### Target lattice parameter c for Zn4SeS3 (Pm): search over share of Zn replaced by Ga

The question for Zn4SeS3 (Pm) is which share of Zn replaced by Ga gives a lattice parameter c of 6.7193 Å within 0.0100 Å. Runs with WC in SIESTA 5.4.2 settle it. The available runs cover 0, 6.25, 12.5 and 25 % and no other settings.

We start at 0 % and obtain 6.6968 Å. Run one was made at the edge of the available settings. Its value was too low, which leaves settings on one side only. Setting 12.5 % comes next and gives 6.8039 Å. The target sits between the runs at 0 % and 12.5 %. At 6.25 %, between them, the value is 6.7521 Å. No setting meets the tolerance. The target of 6.7193 Å lies between the results for 0 % and 6.25 %, which are neighbouring settings, but neither is close enough. The nearer one is 0 %, with 6.6968 Å. A straight line between the two results reaches the target at about 2.5 %.